We seek the share of W replaced by Mo at which WO3 (P6/mmm) has a lattice parameter a of 7.4820 Å, to within 0.0006 Å, and determine it with SevenNet-l3i5 calculations in SevenNet. For this question the available settings are 0, 33.3, 66.7 and 100 %, and the answer must be drawn from among them.

Starting at 66.7 %, we find 7.4832 Å. This is too high, and a single run does not tell us in which direction to move, so a second run is made at 100 %. It gives 7.4817 Å. The target of 7.4820 Å is thus met within the tolerance, and the search ends.